**Finding the biaxial strain in the (001) plane that gives GaInSbAs (Pmm2) a desired strain normal to the plane**

Suppose we need the strain normal to the plane of GaInSbAs (Pmm2) to be 3.0 %, within 0.3 %. Calculations with PBEsol in VASP tell us which biaxial strain in the (001) plane achieves this. Calculations are available only at the following settings: -3, -1.5, +1.5 and +3 %.

Starting at +1.5 %, the result is -1.5 %. With the result too low, we can rely on a simple physical fact: a crystal that is stretched in a plane usually gets thinner across it. The setting that this suggests next is -3 %, and it gives 3.0 %. That is close enough to the target of 3.0 %, and the search stops.